Lu2S3 (R-3c): finding the share of S replaced by O for a given density

Problem: at which share of S replaced by O does the density of Lu2S3 (R-3c) reach 8.45 g/cm³, to within 0.20 g/cm³? This is answered by calculations with r2SCAN in the unnamed code. Calculations can only be run at the following settings: 0, 16.7, 66.7, 83.3 and 100 %.

Run 1 at 16.7 %: 6.72 g/cm³.

This is too low, and one run does not show which way to go, so a second run is made at 0 %. It gives 6.26 g/cm³.

A straight line through the last two runs reaches the target at about 80 %. The nearest available setting is 83.3 %, which gives 8.89 g/cm³.

A linear estimate from the last two runs puts the target near 69 %. We take the closest setting, 66.7 %, and obtain 8.42 g/cm³.

That is close enough to the target, so we stop here.